Search among films that contain tin for a wanted work function

The task was to find which of 12 films that contain tin had a work function of 4.815 eV, within 0.060 eV. The work function was calculated with LDA in GPAW for one candidate at a time. Earlier calculations had given the mean nearest-neighbour distance for every candidate. The values were as follows.

```
candidate,crystal structure,film,mean nearest-neighbour distance (Å)
AgAu2Sn(11-20),P-6m2,8.3 Å,2.738
MnGaSn(100),P4/nmm,6.1 Å,2.521
Li2AgSn(110),Heusler,4.5 Å,2.758
Na2AlSi2Sn(100),–,"8 Å, Sn at the surface",2.688
Cu3Sn(0001),P6_3/mmc,4.2 Å,2.544
LiMg2Sn(010),Cm,6.7 Å,2.892
RhSn(001),P2_13,5.1 Å,2.604
SrAg2Sn2(100),I4/mmm,9.2 Å,2.826
BeSnAs2(11-20),R3m,5.9 Å,2.315
AuSn(11-20),NiAs type,6.5 Å,2.773
Ge2Sn2Cl(0001),–,"14 Å, H-capped, Cl at the surface",2.433
Si2Ge2SnC(100),Imm2,7.5 Å,2.065
```

The choice of the next candidate followed earlier results for films that contain tin, in which a larger mean nearest-neighbour distance was mostly accompanied by a smaller work function.

1. First, LiMg2Sn(010) was calculated, giving a work function of 4.193 eV.
2. Since the value was too low, the next candidate had a smaller mean nearest-neighbour distance. This was Na2AlSi2Sn(100), with a mean nearest-neighbour distance of 2.688 Å, and it gave 3.832 eV.
3. Na2AlSi2Sn(100) did not follow the rule of thumb, and its result ended further from the target. The mean nearest-neighbour distance therefore did not fully decide the outcome, and we carried on. Because the last result was too low, Ge2Sn2Cl(0001), with a smaller mean nearest-neighbour distance of 2.433 Å, was calculated next and gave 6.183 eV.
4. From the last two results, a linear estimate pointed to a mean nearest-neighbour distance of about 2.581 Å. Among the remaining candidates, RhSn(001) was closest, with 2.604 Å, and its result was 4.664 eV.
5. A linear estimate from the last two results placed the target near a mean nearest-neighbour distance of 2.587 Å. The closest remaining candidate was Cu3Sn(0001) (2.544 Å), which gave 4.778 eV.

This was the crystal in question, found after five runs.